**Searching among crystals that contain boron for a given elastic constant C33**

The problem is to find which of 10 crystals that contain boron has an elastic constant C33 of 531.79 GPa, within 20.00 GPa. The elastic constant C33 is calculated with PET-OMAD-S in UPET 0.3.1, for one candidate at a time.

Earlier work has established the mean nearest-neighbour distance of all candidates. The values are as follows.

| candidate | mean nearest-neighbour distance (Å) |
|---|---|
| Al6GaBN8 (P-42m) | 1.810 |
| LuYCo6B4 (P6/mmm) | 2.182 |
| Ga5BSb2N4 (P3m1) | 1.971 |
| InBN2 (I-42d) | 1.748 |
| AlGa2BAs4 (P3m1) | 2.309 |
| B5As2P3 (R3m) | 1.972 |
| AlInB2N4 (R3m) | 1.682 |
| B3PN2 (I-4m2) | 1.662 |
| ZrNbB4 (P6/mmm) | 2.025 |
| In2B3N5 (R3m) | 1.686 |

Earlier results for crystals that contain boron show that those with a larger mean nearest-neighbour distance mostly have a lower elastic constant C33. This guides the choice of the next candidate. We begin with ZrNbB4, for which the calculation gives 345.87 GPa. The result falls short of the target. We therefore turn to InBN2, whose mean nearest-neighbour distance is smaller at 1.748 Å, and obtain 237.86 GPa. The result for InBN2 has moved away from the target, contrary to the rule of thumb. Evidently the mean nearest-neighbour distance is not all that determines the outcome. The search continues. Since the value is too low, the next candidate should have a smaller mean nearest-neighbour distance. We choose B3PN2 (1.662 Å), which gives 583.27 GPa. From a linear estimate based on the last two results, the target should lie at a mean nearest-neighbour distance of about 1.675 Å. The nearest candidate left is AlInB2N4 (1.682 Å), which gives 600.71 GPa. Contrary to the guide, the value for AlInB2N4 departs from the target. The mean nearest-neighbour distance does not account for everything, and the search is continued. As the result is too high, we proceed to In2B3N5, whose mean nearest-neighbour distance of 1.686 Å is larger. The calculation gives 524.31 GPa. The result matches the target of 531.79 GPa within the tolerance, so this is the crystal we were looking for.